The question is which of these 9 crystals that contain nitrogen has an effective electron mass of 0.610 mₑ, within 0.020 mₑ. The effective electron mass is calculated with PBE in VASP, one candidate at a time. The crystal structures were relaxed with PBEsol beforehand, and these calculations use those geometries. Earlier calculations give the minimum direct gap for every candidate, listed below.

```
candidate  structure  minimum direct gap (eV)
Sc2AlN3        P-3m1                     1.82
SiC5N8           I-4                     3.23
Si3N4          Fd-3m                     3.44
Ge3Sn3N8          R3                     0.73
InBN2           P3m1                     0.84
GeSn2N4           Pm                     0.52
YAl2N3        Cmc2_1                     2.46
Sc3In2N5        C2/m                     1.52
YSc2Ga2N5       R-3m                     1.58
```

In earlier results for crystals that contain nitrogen, the minimum direct gap and the effective electron mass mostly rise together. A larger minimum direct gap therefore points to a larger effective electron mass, and that guides the choice.

The search begins with Ge3Sn3N8, which gives 0.133 mₑ. Too low. The next candidate is SiC5N8, whose minimum direct gap is larger at 3.23 eV, and it gives 0.636 mₑ. That is too high, so the next pick has a smaller minimum direct gap: YAl2N3, with 2.46 eV. It gives 0.608 mₑ. This is close enough to 0.610 mₑ, and the search ends here after three runs.